We want to find, among 13 crystals that contain antimony, one whose effective hole mass is 1.38 mₑ to within 0.05 mₑ. Each candidate is calculated in turn with r2SCAN+rVV10 in VASP. These calculations start from structures previously relaxed with PBE+D3(BJ). Earlier calculations give the band gap for every candidate, as listed in the following table.

| candidate | structure | band gap (eV) |
|---|---|---|
| Sb8Te5S7 | Pm | 0.53 |
| LiNbSb2O6 | P4mm | 0.74 |
| Bi3Sb4AsTe6Se6 | Pm | 0.31 |
| TaSbCl8 | P2 | 2.19 |
| BiSbS2I2 | Pmn2_1 | 1.82 |
| BiSbI6 | R3 | 2.38 |
| BiSb2AsTe3Se3 | Pm | 0.37 |
| InB5Sb3N3 | C2 | 0.56 |
| InBi2SbSe6 | R3m | 0.46 |
| InBi2SbS6 | R3m | 0.84 |
| YSb3Te6 | R3m | 0.35 |
| ScBi2SbTe3S3 | Cm | 0.74 |
| Bi2Sb2Te2Se3S | R3m | 0.66 |

For crystals that contain antimony, a larger band gap mostly goes with a larger effective hole mass, as earlier results show. We use this to choose among the candidates.

We begin with BiSbS2I2, which gives 0.56 mₑ. The result is too low. Following the rule of thumb, we pick BiSbI6, which has a larger band gap of 2.38 eV, and obtain 1.35 mₑ. This crystal is the one we were looking for, found after two runs.